The share of As replaced by P giving BAs (wurtzite) a lattice parameter a of 3.355 Å (within 0.009 Å) is sought. Each run uses PET-OMAD-S in UPET. Runs are available only at 0, 25, 50, 75 and 100 %.

Start at 100 %. Result: 3.180 Å.
Result of the first run is below the target. That run already sat at the limit of the range, so the search can only move one way. 50 % gives 3.271 Å.
From a linear fit to the last two runs, target near 4 %. Closest setting 0 % gives 3.361 Å.
That meets the tolerance. No further runs needed.